Which biaxial strain in the (001) plane gives HfTi2CrN4 (Pmmm) a maximum atomic spin moment of 1.748 μB, within 0.008 μB? This is found by calculation, with PBEsol in Quantum ESPRESSO 7.5. No setting other than -2, -1, 0, +1 and +2 % can be run.

The search begins at 0 %, which gives 1.782 μB. The value is above the target. With only one run the direction is unclear, so +2 % is tried next, giving 1.867 μB. Drawing a straight line through the last two results puts the target near -0.8 %. At -1 %, the nearest available, the value is 1.744 μB. The result is within the tolerance. The search is complete after three runs.